The question here is at which strain along [010] under uniaxial stress the uniaxial stress of GeSe (Pnma) reaches 0.893 GPa, within 0.090 GPa. We answer it with calculations using r2SCAN+rVV10 in VASP. Keep in mind that runs exist for -1.5, -0.75, +0.75 and +1.5 % only.

We start at -0.75 %, which gives -0.419 GPa. At this point the result is too low. It is known that more stretching needs more tensile stress. The search therefore continues with +1.5 %, and the value becomes 0.868 GPa. That is close enough to the target of 0.893 GPa, and the search ends after two runs.